Aim: find the pressure at which WO3 (ReO3 type) has a mean nearest-neighbour distance of 1.8718 Å, within 0.0020 Å. Calculations with HSE06 in VASP 6.6.1. Settings that can be run are limited to 0, 5, 10 and 20 GPa.

The first calculation, at 0 GPa, yields 1.8949 Å. So far the value is too high. The next run uses 5 GPa, chosen because pressure usually brings the atoms closer together. It gives 1.8836 Å. A linear estimate gives about 10.2 GPa. Run at 10 GPa, nearest possible: 1.8732 Å. That meets the target 1.8718 Å within tolerance. Search stopped after three runs.